Here the question is which of 11 crystals of space group P-4m2 that contain selenium gives a bulk modulus of 53.3 GPa. A deviation of 1.0 GPa is allowed. The bulk modulus is calculated candidate by candidate, using PET-OMat-S in UPET.

For each candidate, the mean nearest-neighbour distance has already been calculated. The values are collected below.

```
candidate    mean nearest-neighbour distance (Å)
Al3CuAs2Se2                                 2.45
MgZn3Se4                                    2.50
Mg2SeS                                      2.51
Zn3CdSe4                                    2.52
Zn4TeSeS2                                   2.44
NaLi2AgSe2                                  2.75
Li2VSe2                                     2.56
Zn2TeSe                                     2.55
Mg4TeSeS2                                   2.55
HgCdSe2                                     2.70
Hf2SiGeSe2                                  2.71
```

For crystals of space group P-4m2 that contain selenium, earlier results link two properties. When the mean nearest-neighbour distance is larger, the bulk modulus is mostly lower. The search follows this trend.

1. Start with Li2VSe2. The calculation gives 29.4 GPa.
2. That is too low. So the next crystal should have a smaller mean nearest-neighbour distance. The choice is Zn4TeSeS2, with a mean nearest-neighbour distance of 2.44 Å. It gives 56.7 GPa.
3. The last two results define a straight line. That line meets the target at a mean nearest-neighbour distance near 2.45 Å. So Al3CuAs2Se2 is next, at 2.45 Å. It yields 65.3 GPa.
4. The result for Al3CuAs2Se2 moved away from the target. This goes against the rule of thumb. So the mean nearest-neighbour distance is not all that counts. The search goes on. Since the value lies above the target, Zn3CdSe4 follows, with its larger mean nearest-neighbour distance of 2.52 Å. It yields 52.7 GPa.

This is the crystal we were looking for.